We are looking for a crystal among 11 crystals that contain cadmium with an effective electron mass of 0.23 mₑ, give or take 0.01 mₑ. Each candidate is calculated in turn with PBEsol in VASP 6.6.1. Here is the band gap of each candidate, taken from earlier calculations.

| candidate | structure | band gap (eV) |
|---|---|---|
| BaCdSO | Cmcm | 1.61 |
| MgZn2CdSe4 | Cm | 1.18 |
| CdPb3Se3S | R3m | 0.34 |
| Mg2ZnCd2O5 | Cm | 0.82 |
| ZnCd2Te2Se | P3m1 | 0.34 |
| Cd2GeSnAsP3 | P1 | 0.34 |
| Cd5TeSeS3 | Imm2 | 0.44 |
| Mg2Cd3HgTe6 | C2 | 0.86 |
| MgZnCd2Se4 | P1 | 0.96 |
| MgCd2HgTe4 | Cm | 0.64 |
| Cd5Hg2S7 | R3m | 0.35 |

For crystals that contain cadmium, earlier results suggest that the band gap and the effective electron mass tend to rise together: a larger band gap mostly means a larger effective electron mass. That guides which candidate to try. We start with MgCd2HgTe4, which gives 0.06 mₑ. To bring the value up, we choose a crystal with a larger band gap, namely MgZn2CdSe4 (1.18 eV). The result is 0.11 mₑ. The result is below the target, so we move to a larger band gap and try BaCdSO, at 1.61 eV. It gives 0.23 mₑ. This crystal meets the target of 0.23 mₑ within the tolerance, and the search ends.